The aim is a density of 9.13 g/cm³ for LaRu3As2 (P6/mmm), within 0.02 g/cm³, by changing the biaxial strain in the (0001) plane. Each setting was calculated with MACE-MPA-0, using MACE. One thing to be aware of is that the setting cannot be varied freely. Runs are possible at -1.6, -0.8, 0, +0.8 and +1.6 % and at no other values.

I started at 0 %, which gives 9.22 g/cm³.

The current result is too high, and stretching a crystal usually lowers its density. Putting those two together, the next setting to try was +1.6 %. It gave 9.02 g/cm³.

The last two points, joined by a straight line, hit the target at about +0.72 %. The nearest setting to that is +0.8 %, which comes out at 9.12 g/cm³.

Since this is within the tolerance, the search is finished, with three runs in total.